## Finding the share of Se replaced by Te that gives PdBiSe (P2_13) the wanted mean nearest-neighbour distance

We want to find the share of Se replaced by Te at which PdBiSe (P2_13) has a mean nearest-neighbour distance of 2.6787 Å, within 0.0050 Å. The runs are done with r2SCAN in VASP 6.6.1. Keep in mind that calculations are available only at 0, 25, 50, 75 and 100 %, so the answer has to be one of these settings.

At 75 %, the first calculation yields 2.7484 Å.

This is too high, and one run does not tell us which way to go. A second run at 25 % gives 2.7042 Å.

Not far enough yet. A run further along, at 0 %, yields 2.6821 Å.

That is within the tolerance, which ends the search after three runs.

The table below lists all runs described above, in the order in which they were made.

| share replaced (%) | mean nearest-neighbour distance (Å) |
|---|---|
| 75 | 2.7484 |
| 25 | 2.7042 |
| 0 | 2.6821 |